We want to find, among 8 crystals that contain selenium, one whose band gap is 1.6 eV to within 0.1 eV. Each candidate is calculated in turn with LDA in GPAW. These calculations start from structures that had already been relaxed with r2SCAN.

We already have the mean atomic mass for all candidates, and it is listed here.

\begin{tabular}{lrr}
\hline
candidate & structure & mean atomic mass (u) \\
\hline
Cd3HgSe4 & P3m1 & 107 \\
Ba3CaRu2Se9 & P-3m1 & 91 \\
Ba2YScSe5 & Cmc2\_1 & 89 \\
CdPbSeS & P4/mmm & 108 \\
Zn5Te4Se & Cm & 92 \\
MgSe & rock salt & 52 \\
In4TeSe2S & Cm & 97 \\
CdCu2SnSe2S2 & C2 & 73 \\
\hline
\end{tabular}

Earlier results for crystals that contain selenium show that those with a higher mean atomic mass mostly have a smaller band gap, and this guides which candidate to try next.

The search begins with CdPbSeS, at 0.0 eV.

Below target. The next choice is MgSe, with a lower mean atomic mass of 52 u. Its result is 1.6 eV.

That matches the target of 1.6 eV closely enough, and this crystal is the one the search was after.